A search among crystals that contain lutetium for a chosen Young's modulus

Among 9 crystals that contain lutetium, we look for a Young's modulus of 241.9 GPa, within 6.0 GPa. Calculations with SevenNet-0 in SevenNet 0.13.0 test the candidates one after another.

We start from earlier calculations. They give the following formation energy for the candidates.

```
candidate      structure  formation energy (eV/atom)
LuTaO4              Cmmm                      -3.257
LuTaO4            P2_1/c                      -3.318
LuSc2AlO6             R3                      -3.417
LuScAl2Se6        P2_1/c                      -1.174
Lu2Hf2O7           Fd-3m                      -3.587
Cs2LuTa2O8        P4/mmm                      -2.518
LuHgSn      half-Heusler                      -0.366
LuAl2BiO6             R3                      -2.714
La2LuScO6             Pm                      -3.494
```

Earlier results for crystals that contain lutetium show a trend. Those with a higher formation energy mostly have a lower Young's modulus. This guides the choice. We start with LuScAl2Se6. The result is 59.5 GPa. The value is below the target. Next is Lu2Hf2O7, with a lower formation energy of -3.587 eV/atom. It gives 241.2 GPa. It meets the tolerance. This crystal is the answer, found after two runs.